The task: find the biaxial strain in the (001) plane at which Hf2Nb2CN3 (Pm) has a mean nearest-neighbour distance of 2.2092 Å, to within 0.0008 Å. We compute with PET-OMat-S in UPET. Runs are possible at -0.75, 0, +0.75 and +1.5 %, and at no other setting.

We start at +0.75 % and obtain 2.2192 Å. The current result is too high. We use the fact that stretching a crystal usually moves its atoms apart and choose 0 % as the next setting. This run gives 2.2136 Å. The last two runs, joined by a straight line, reach the target near -0.59 %. The run at -0.75 %, the nearest setting, returns 2.2097 Å. We accept this result, since it falls within the tolerance around the target 2.2092 Å. The search ends after three runs.